**ZnTe (zinc blende): adjusting thickness of a film with (110) faces to reach a target ionisation energy**

We look for the thickness of a film with (110) faces that brings the ionisation energy of ZnTe (zinc blende) to 5.375 eV, within 0.010 eV, calculating each setting with PBEsol in GPAW 26.7.0. These calculations start from structures that had already been relaxed with r2SCAN. We can only run the calculations at 4.4, 8.7, 13.1 and 17.5 Å.

First setting: 13.1 Å. Result: 5.187 eV. That is too low. One run does not show which way to go, so a second run follows at 8.7 Å. It gives 5.226 eV.

The value moved toward the target without reaching it, so we continue to 4.4 Å and get 5.381 eV. This meets the target of 5.375 eV within the tolerance. The search is complete.